The goal is a lattice parameter c of 3.1990 Å for IrMoO4 (Cmmm), with a tolerance of 0.0020 Å, and the setting we vary is the pressure. Each run is a PET-OMat-S calculation in UPET. We can only run the calculation at a fixed set of settings, namely 0, 5, 10, 15 and 20 GPa.

We start at 0 GPa and get 3.2142 Å.

The value so far is too high. We know that pressure usually shortens the lattice parameters, so the next setting should lie on the side that corrects this. That points to 10 GPa, which gives 3.1869 Å.

A straight line through the last two results hits the target at roughly 5.6 GPa. The nearest setting to that is 5 GPa, which gives 3.1999 Å.

This result is within the tolerance, which ends the search.

The runs from the steps above are collected in the table below, in order.

```
pressure (GPa)   c (Å)
0               3.2142
10              3.1869
5               3.1999
```